**Screening crystals of space group P4/mmm for a set value of longitudinal speed of sound**

Candidates from a set of 15 crystals of space group P4/mmm are calculated in turn, with MACE-MPA-0 in MACE 0.3.16, until one has a longitudinal speed of sound within 0.1 km/s of 6.5 km/s. The table gives the known mean atomic mass for every candidate.

| candidate | mean atomic mass (u) |
|---|---|
| ZrHfV2N4 | 53.5 |
| ScGaN2 | 35.7 |
| VMoC2 | 42.7 |
| TiCu2W | 89.7 |
| SrZrAl2O6 | 32.9 |
| NbAl | 59.9 |
| TiCo2Ag | 68.4 |
| NaCuO | 34.2 |
| FeNiPdPt | 104.0 |
| HfMoSi4 | 64.5 |
| BaSrGe2O6 | 46.6 |
| NiWSi2 | 74.7 |
| KYHf2O6 | 58.1 |
| LaPb2Bi | 190.6 |
| PtRhW6 | 175.1 |

Among crystals of space group P4/mmm, a higher mean atomic mass has mostly gone with a lower longitudinal speed of sound in earlier results. The choice of candidates follows this.

For the first candidate, ScGaN2, the calculated longitudinal speed of sound is 7.9 km/s. The result exceeds the target. The next candidate should have a higher mean atomic mass, and NiWSi2, at 74.7 u, is chosen. It yields 5.8 km/s. The last two results, taken on a straight line, point to a mean atomic mass near 61.7 u. The next candidate is therefore NbAl, at 59.9 u, which gives 6.5 km/s. This crystal is the one sought, and the search ends.